## Picking one of the films that contain gallium by its electron affinity

Our task is to find a crystal. It should have an electron affinity of 3.4 eV, within 0.1 eV. The candidates are 16 films that contain gallium, and we calculate them one by one with r2SCAN in VASP 6.6.1. The next table shows one known value per candidate. It is the band gap, taken from earlier calculations.

```
candidate,crystal structure,film,band gap (eV)
GaAlAs2(11-20),R3m,10.1 Å,1.12
GaIn2SbAs2(100),Imm2,8.6 Å,1.26
AlGa4P5(11-20),R3m,5.8 Å,0.73
AlGa2Sb2As(010),Imm2,8.6 Å,0.94
Al3GaP2N2(11-20),P3m1,5.2 Å,1.66
Al2GaInSbAs3(010),Cm,10.4 Å,1.09
Ga2AsP(11-20),R3m,11.8 Å,1.28
AlGa5N6(10-10),P31m,4.8 Å,1.72
GaIn2P3(010),Imm2,12.1 Å,1.50
Al2Ga3Sb5(100),Imm2,4.3 Å,1.40
Al4GaP5(100),Imm2,5.8 Å,0.70
ScAl2GaO6(10-10),P-3m1,5.4 Å,2.81
GaN(110),rock salt,13.4 Å,0.30
Ga3As2P(010),Imm2,17.8 Å,1.21
GaInAg2Se4(100),I-4,6.0 Å,0.97
GaAlN2(100),P-4m2,11.0 Å,2.44
```

We can use earlier results for films that contain gallium. In these, a larger band gap usually comes with a smaller electron affinity. So the band gap helps us choose.

Our first choice is GaAlAs2(11-20). For it we obtain 4.3 eV.

The target is lower than this. We move to a crystal with a larger band gap. That is GaAlN2(100), at 2.44 eV. The result is 3.3 eV.

This crystal fits. The search is over.